The question is at which pressure the lattice parameter a of Sr2ZrHfO6 (Fm-3m) reaches 8.038 Å, within 0.010 Å. I approached it with PBEsol calculations in GPAW. Runs are possible at 0, 5, 10 and 15 GPa and at no other settings.

At 0 GPa, the calculation gives 8.239 Å.
At this point the result is too high. It is known that pressure usually shortens the lattice parameters, so the search moves to 10 GPa. This gives 8.095 Å.
Linearly, the target would be reached at about 14.0 GPa. The nearest setting available is 15 GPa, and it yields 8.035 Å.
This meets the target within the tolerance. The search is complete after three runs.

The full set of runs, in the order in which they were carried out, is given below.

| pressure (GPa) | a (Å) |
|---|---|
| 0 | 8.239 |
| 10 | 8.095 |
| 15 | 8.035 |